Which share of C replaced by Ge brings the mean nearest-neighbour distance of SiC (zinc blende) to 2.3901 Å, within 0.0300 Å? r2SCAN calculations in VASP give the answer. We can run at 0, 25, 50, 75 and 100 % only.

The search starts at 50 %, which gives 2.0743 Å.

That is too low, and one run does not show which way to go, so a second run follows at 75 %: 2.1516 Å.

The last step went the right way but not far enough, so the next run goes further, to 100 %: 2.4014 Å.

With this result inside the tolerance, the search is complete.

An interpolation between runs gives about 98.9 % for exactly 2.3901 Å.